# Selection from crystals of space group P4/mmm by longitudinal speed of sound

Among 10 crystals of space group P4/mmm, a crystal with a longitudinal speed of sound of 6.8 km/s, within 0.2 km/s, is sought. Each candidate is calculated in turn with PBEsol using GPAW 26.7.0.

Previously calculated values of mean nearest-neighbour distance are as follows.

<table>
<tr><th>candidate</th><th>mean nearest-neighbour distance (Å)</th></tr>
<tr><td>ZnPt</td><td>2.6525</td></tr>
<tr><td>CaTaNO2</td><td>2.1543</td></tr>
<tr><td>CsGeI2Cl</td><td>3.0057</td></tr>
<tr><td>SrCuO2</td><td>2.1131</td></tr>
<tr><td>HgPd</td><td>2.8367</td></tr>
<tr><td>Hg2Pd</td><td>2.7751</td></tr>
<tr><td>Hg2Ir</td><td>2.7453</td></tr>
<tr><td>LiFePt2</td><td>2.6160</td></tr>
<tr><td>Al2NiRu</td><td>2.5370</td></tr>
<tr><td>Mg4GeSn</td><td>2.8136</td></tr>
</table>

Among crystals of space group P4/mmm, those with a larger mean nearest-neighbour distance have mostly had a lower longitudinal speed of sound in earlier results, and the search uses this as a guide. The search starts with HgPd, which gives 3.6 km/s. Since the value falls short of the target, a crystal with a smaller mean nearest-neighbour distance is chosen next. This is CaTaNO2, at 2.1543 Å, which gives 7.3 km/s. The value lies above the target, so Al2NiRu, whose mean nearest-neighbour distance is larger at 2.5370 Å, is calculated next. It gives 6.9 km/s. This lies inside the tolerance, which identifies this crystal as the one sought.